# Data for films that contain magnesium: locating a given ionisation energy

Calculations with PBE in CP2K are used to find, among 11 films that contain magnesium, one whose ionisation energy is 6.20 eV within 0.10 eV. Candidates are taken one at a time. The structures used had previously been relaxed with r2SCAN. Previous calculations give the band gap for each of the candidates. These values are set out in the table that follows.

| candidate | crystal structure | film | band gap (eV) |
|---|---|---|---|
| MgZnSe2(11-20) | P3m1 | 10.4 Å | 2.29 |
| CaMg2Sb2(10-11) | P-3m1 | 14.2 Å | 1.06 |
| MgTi2O5(001) | Cmcm | 15.0 Å | 2.19 |
| KMgBi(100) | P4/nmm | 9.7 Å | 0.51 |
| Mg4Zn3O7(100) | C2/m | 9.5 Å | 1.61 |
| Sr2MgWO6(100) | I4/m | 11.1 Å | 1.91 |
| LiMgAs(110) | half-Heusler | 4.4 Å | 1.67 |
| MgSiN2(11-20) | R-3m | 5.7 Å | 2.28 |
| MgCd2S3(010) | Imm2 | 12.2 Å | 2.04 |
| MgTiO3(001) | C2/m | 6.4 Å | 3.07 |
| MgC2(001) | I4/mmm | 8.4 Å | 2.72 |

For films that contain magnesium, previous results indicate that the band gap and the ionisation energy tend to rise together, a larger band gap mostly accompanying a higher ionisation energy. The next candidate is chosen with this in mind.

1. For MgTiO3(001), the first candidate, the ionisation energy comes out at 6.89 eV.
2. Since the result exceeds the target, MgC2(001) is chosen next for its smaller band gap of 2.72 eV. Its value is 6.96 eV.
3. The result for MgC2(001) moved away from the target, against the rule of thumb, so band gap is not all that counts. The search continues. Since the result exceeds the target, MgTi2O5(001) is chosen next for its smaller band gap of 2.19 eV. Its value is 6.14 eV.

The search therefore ends here, after three runs, with this crystal as the answer.